This search concerns 10 crystals that contain antimony, of which one with an effective electron mass within 0.01 mₑ of 0.35 mₑ is to be found. Each candidate is evaluated separately in the unnamed code with PBEsol. The band gap of each candidate is known from earlier calculations and is listed below.

```
candidate   structure  band gap (eV)
Li7SbO6            R3           3.75
Mg2Ge2Sb3P         C2           0.51
Al4Sb3As         Amm2           0.45
Sb2O5          P2_1/c           0.44
NaSbO3            R-3           2.84
Li2NbSbO6        P4/m           1.59
Al6BiSbAs4       C222           0.85
Ga2BSbAs2        P3m1           0.70
K2BiSbTe4        C2/m           0.82
Al7SbAs6          R3m           0.45
```

In earlier results for crystals that contain antimony, the band gap and the effective electron mass mostly rise together: a larger band gap goes with a larger effective electron mass. This trend is used in selecting the next candidate.

A first calculation for K2BiSbTe4 gave an effective electron mass of 0.14 mₑ.

Being below the target, the result points to a larger band gap. For Li2NbSbO6 (band gap 1.59 eV), the calculation gave 0.35 mₑ.

The result lies within the tolerance, and the crystal is taken as the one that was looked for.